### Searching crystals that contain indium for a wanted maximum zone-centre phonon frequency without LO shift

Which of 11 crystals that contain indium has a maximum zone-centre phonon frequency without LO shift of 323.1 cm⁻¹, within 10.0 cm⁻¹? To find out, we run PET-MAD-S 1.6+D3(BJ) calculations in UPET 0.3.1, one candidate per run. So we start from what earlier calculations give for the bulk modulus of each candidate:

| candidate | structure | bulk modulus (GPa) |
|---|---|---|
| InTe | P-6m2 | 26 |
| InP | zinc blende | 67 |
| In8Te2Se3S3 | Pm | 27 |
| GaInSe2 | P-3m1 | 31 |
| Ga2InSb3 | Cm | 47 |
| InP | wurtzite | 67 |
| Y2ScInN4 | C2/m | 174 |
| Ga3In3Te2Se4 | Cm | 28 |
| LiIn3P2Te2 | P-4m2 | 42 |
| Y2ScInN4 | I-4m2 | 178 |
| ZnInAsSe | R3m | 58 |

We can lean on earlier results here. For crystals that contain indium, a higher bulk modulus mostly comes with a higher maximum zone-centre phonon frequency without LO shift.

Our first calculation is for InTe, which comes to 207.7 cm⁻¹.

This undershoots. The search turns to InP (wurtzite), whose bulk modulus is higher at 67 GPa. The result is 328.8 cm⁻¹.

That matches 323.1 cm⁻¹, so the search ends here after two runs.